Calculations with GFN1-xTB, performed in tblite, are used to determine the biaxial strain in the (0001) plane at which WMoSe2S2 (P3m1) attains a minimum direct gap of 1.33 eV, to within 0.01 eV. The set of settings at which calculations were possible is limited to -1, -0.5, 0, +0.5 and +1 %.

At +0.5 %, the initial run yields 1.22 eV. The result falls short of the target, but one run alone does not show which way to move. A second run at -0.5 % gives 1.33 eV. The target is thus reached within the tolerance, and the search ends here.